# Selection of crystals that contain germanium by minimum direct gap

The aim is to identify, among 10 crystals that contain germanium, a crystal whose minimum direct gap is 3.16 eV within 0.10 eV. Calculations with PW91 in GPAW 26.7.0 are performed on one candidate at a time. The calculations rest on crystal structures obtained beforehand by relaxation with LDA.

The candidates and their known values of the mean atomic mass are presented in the following table.

| candidate | structure | mean atomic mass (u) |
|---|---|---|
| GeO2 | Fd-3m | 34.88 |
| SiGeO4 | P-42_1m | 27.45 |
| GeO2 | rutile | 34.88 |
| GeO2 | P3_221 | 34.88 |
| Ge2SiN4 | Pm | 32.77 |
| TiGeC2 | P6_3mc | 36.13 |
| Si3GeO8 | C2/m | 23.74 |
| Si4GeSn5 | Imm2 | 77.85 |
| GeSnTe2 | Cm | 111.63 |
| GeO2 | P4_12_12 | 34.88 |

Earlier results for crystals that contain germanium show that those with a higher mean atomic mass mostly have a smaller minimum direct gap, and this tendency guides the choice of candidates. The first candidate is TiGeC2, and its minimum direct gap comes out at 1.32 eV. This result is too low, so a crystal with a lower mean atomic mass is taken next: Si3GeO8, whose mean atomic mass is 23.74 u. It gives 4.17 eV. A linear estimate based on the last two calculations gives a mean atomic mass of approximately 28.13 u. The search continues with SiGeO4, whose mean atomic mass of 27.45 u is the nearest available, and obtains 3.29 eV. Since the value exceeds the target, the search turns to a crystal with a higher mean atomic mass, namely Ge2SiN4 (32.77 u). The result is 3.24 eV. The result matches the target of 3.16 eV, so this crystal is the one sought, found after four runs.